The aim is to find the biaxial strain in the (001) plane at which RbKAu2O4 (Amm2) has a minimum direct gap of 1.986 eV, within 0.007 eV. The runs use PBEsol in VASP. Runs can be made at -3, -2, -1 and 0 % only.

At 0 %, the first result is 1.932 eV. A result that is too low at an extreme setting leaves settings on one side only. The search therefore continued with -1 %. This run gave 1.990 eV. This is within the tolerance, and the search ended. An interpolation between the runs places exactly 1.986 eV at about -0.93 %.